Our target is a volume per atom of 7.843 Å³ for FeCoB2 (Amm2), with a tolerance of 0.010 Å³. The quantity to vary is the biaxial strain in the (100) plane. Calculations are done with PBEsol in GPAW 26.7.0. Runs are possible only at the settings 0, +1, +2 and +3 %.

Step 1: run at +3 %. The value is 7.922 Å³. Physics helps here: stretching a crystal usually gives it more volume. The current value is too high. So we move to +2 %. Its result is 7.846 Å³. This is within the tolerance. The search ends here.